### The thickness of a film with (110) faces at which InAs (zinc blende) reaches a target ionisation energy

The aim is to find the thickness of a film with (110) faces at which the ionisation energy of InAs (zinc blende) reaches 4.91 eV, to within 0.01 eV. This is determined from calculations with PBEsol in Quantum ESPRESSO 7.5. Runs can be carried out at 4.3, 8.6, 12.9 and 17.2 Å, and nowhere in between.

The search begins at 17.2 Å, which gives 4.83 eV.

With the first result too low at an end of the range, only one side of the settings was left to try. Setting 8.6 Å came next and yielded 4.91 eV. That is close enough to the target of 4.91 eV, and the search stops after two runs.